For TiCrN2 (P-3m1), the biaxial strain in the (0001) plane is varied until the density equals 5.837 g/cm³ within 0.007 g/cm³. Each run uses PET-OMat-S in UPET. Runs are possible only at the following settings: -1, -0.5, 0, +0.5 and +1 %.

Starting point: 0 %, with a result of 5.767 g/cm³. With the result too low, the search turns to the side indicated by physics: stretching a crystal usually lowers its density. Accordingly, -0.5 % is run next and returns 5.799 g/cm³. A straight line through the two latest results gives about -1.09 %. The nearest setting that can be used is -1 %. It gives 5.832 g/cm³. The value is within the tolerance. The search ends.

For reference, the runs described above are listed below in order of execution.

```
strain (%)  density (g/cm³)
0                     5.767
-0.5                  5.799
-1                    5.832
```